Calculations with GPAW 26.7.0 at the PBEsol level are employed to determine the pressure at which the maximum zone-centre phonon frequency without LO shift of Si2PbC3 (P3m1) equals 876 cm⁻¹ within 2 cm⁻¹. It should be kept in mind that the available settings are limited to 0, 1.5, 3 and 6 GPa.

At 0 GPa, the initial calculation yields 867 cm⁻¹.

A value that is too low at the very end of the range leaves only the settings on one side to be tried, and the search accordingly moved to 1.5 GPa, where the result was 877 cm⁻¹. Since this meets the target of 876 cm⁻¹ within the tolerance, the search ended here, having required two runs in all.